This search sought the share of Bi replaced by As giving Bi2Sb2Te3Se3 (Cm) a lattice parameter a of 7.2098 Å, within 0.0200 Å. All runs used PBE+D3(BJ) with VASP 6.6.1. Runs were possible only at 0, 25, 50, 75 and 100 %.

The search started at 75 %, which gave 7.0499 Å. Too low, but one point did not fix the direction. A second run at 100 % gave 6.9699 Å. A linear estimate from the last two runs put the target near 25 %. The run at 25 %, the closest setting available, gave 7.2225 Å. This was within the tolerance, and the search for 7.2098 Å ended after three runs.